# Screening of crystals that contain aluminium for a given mean nearest-neighbour distance

We sought the crystal among 10 crystals that contain aluminium whose mean nearest-neighbour distance is 2.4717 Å, within 0.0200 Å. The mean nearest-neighbour distance was calculated for one candidate at a time with PET-MAD-S 1.6+D3(BJ) in UPET 0.3.1.

For all candidates, the mean atomic mass is known in advance, as listed below.

| candidate | mean atomic mass (u) |
|---|---|
| Al4Cu4TeSe3S4 (P1) | 53 |
| Sc3Al2GaN6 (Cm) | 29 |
| AlGa4InAs6 (P3m1) | 73 |
| AlB7As8 (Imm2) | 44 |
| Al5InN6 (R3) | 28 |
| Al3GaSbAs3 (R3m) | 62 |
| ScAl3N4 (Pm) | 23 |
| AlAgTe2 (I-42d) | 98 |
| AlGa6InAs4P4 (P1) | 61 |
| AlGa2As3 (Imm2) | 65 |

Earlier results for crystals that contain aluminium show that those with a higher mean atomic mass mostly have a larger mean nearest-neighbour distance. This trend guides the choice of candidates.

The first calculation, for AlB7As8, gave 1.9669 Å. To raise the result, the next candidate needed a higher mean atomic mass. AlGa4InAs6, with 73 u, gave 2.4588 Å. It is therefore the crystal that was looked for. The search required two runs.